For ZnSnP2 (I-42d), we searched for the biaxial strain in the (001) plane that brings the mean nearest-neighbour distance to 2.3688 Å, allowing a deviation of 0.0020 Å, using PBEsol+D3(BJ) as implemented in GPAW. Runs are available at -2, -1, 0, +1 and +2 % and at no other settings.

The first run, at 0 %, gives 2.3763 Å. The value so far is too high. Since stretching a crystal usually moves its atoms apart, the next run moved to -2 %, which gave 2.3603 Å. Following a straight line through the two most recent runs, we expect the target around -0.9 %. At -1 %, the nearest available setting, we obtain 2.3682 Å. The result falls within the tolerance, so this setting is the one we keep.